We search for the biaxial strain in the (11-20) plane that brings the band gap of Zn3BeS4 (P3m1) to 2.20 eV within 0.02 eV, using PBEsol+D3 in GPAW. The structures are relaxed with r2SCAN first and then used as they are. The available runs cover -2, -1, 0, +1 and +2 % and no settings in between.

The first run, at -1 %, gives 2.54 eV. That is too high, and one run does not show which way to go, so the second run uses -2 %. It gives 2.58 eV. That moves away from the target, so we switch to 0 % on the other side and get 2.49 eV.

The direction is right and the step too small. A run further on, at +1 %, yields 2.35 eV. A linear estimate from the last two results points to roughly +2.1 %, so the next run goes to +2 %, the closest available setting, and returns 2.20 eV. This lies within the tolerance around the target of 2.20 eV, so the search stops after five runs.